The aim was to find which of 13 crystals of three elements had a minimum direct gap of 2.372 eV, within 0.100 eV. The minimum direct gap was calculated with LDA in CP2K for one candidate at a time.

The following table records the formation energy of the candidates, taken from calculations made earlier.

```
candidate	structure	formation energy (eV/atom)
Si3SnO8	P3m1	-2.4882
Al3GaSe6	Cm	-0.7477
Mg7Te6Se	R-3m	-0.8471
Ga2TeSe	P6_3mc	-0.4199
La2I3F3	Amm2	-2.9568
Cd4Te3Se	P-4m2	-0.4009
Ga3InP4	R3m	-0.3488
Na3I2Br	P4/mmm	-1.5153
ZrTiO4	Pc	-3.6108
GaAlSb2	Pmn2_1	-0.1622
GaIn2P3	Imm2	-0.2768
Sn2SeS3	Cm	-0.4465
ScAlO3	R3m	-3.2464
```

For crystals of three elements, previous results indicated that the formation energy and the minimum direct gap mostly moved in opposite directions, those with a higher formation energy having a smaller minimum direct gap. This informed the selection.

1. ZrTiO4 was calculated first, and its minimum direct gap was found to be 2.945 eV.
2. Being too high, the result led to the choice of La2I3F3, a crystal with a higher formation energy of -2.9568 eV/atom, which yielded 2.447 eV.

This crystal satisfied the requirement of 2.372 eV, and the search closed after two runs.